For ZrMoN2 (P-3m1), the strain along [1-100] under uniaxial stress is sought that gives a transverse strain of -0.61 % to within 0.06 %. Each setting is evaluated with MACE-MPA-0 in MACE. Because the runs were restricted to -2, -1, +1 and +2 %, intermediate settings are not considered here.

For the first run, at -2 %, the value obtained is 0.62 %.

It is known that a crystal that is stretched in one direction usually shrinks across it. With the current value too high, the search therefore continues at -1 %, where the result is 0.31 %.

The last two runs, joined by a straight line, point to roughly +2.0 %. Since +2 % is the nearest setting available, it is calculated next and gives -0.60 %.

The result is close enough to the target value of -0.61 %, so the search ends after three runs.